Target: a bulk modulus of 72 GPa for Si (diamond), within 1 GPa. The setting to vary is the share of Si replaced by Ge. All runs use PBEsol in GPAW. Settings are fixed in advance. They are 0, 25, 50, 87.5 and 100 %, and runs are possible at these only.

The search starts at 100 %. The result is 69 GPa. Run one sat at the edge of the available settings. It came out too low. The remaining candidates all lie on one side. Next is 87.5 %. Its value is 72 GPa. The target is met. The search ends here, after two runs.